For TaSi4C5 (P3m1), the biaxial strain in the (0001) plane is sought at which the mean nearest-neighbour distance equals 1.9360 Å to within 0.0010 Å. The calculations employ GFN1-xTB and were run in tblite 0.8.0. The available settings are limited to -1.5, -0.75, 0, +0.75 and +1.5 %, and calculations at intermediate values are not possible.

The initial run was made at 0 % and produced 1.9400 Å. Because stretching a crystal usually moves its atoms apart, a value that is too high indicates which side of the range to pursue. The run at -1.5 % was chosen on that basis and yields 1.9264 Å. A straight line through the last two runs reaches the target at about -0.44 %. The nearest available setting is -0.75 %, which gave 1.9331 Å. No setting meets the tolerance. The neighbouring settings -0.75 % and 0 % give results on either side of the target of 1.9360 Å, but neither lies close enough to it. The closer of the two is -0.75 %, at 1.9331 Å. Linear interpolation between the two results places the target at approximately -0.43 %.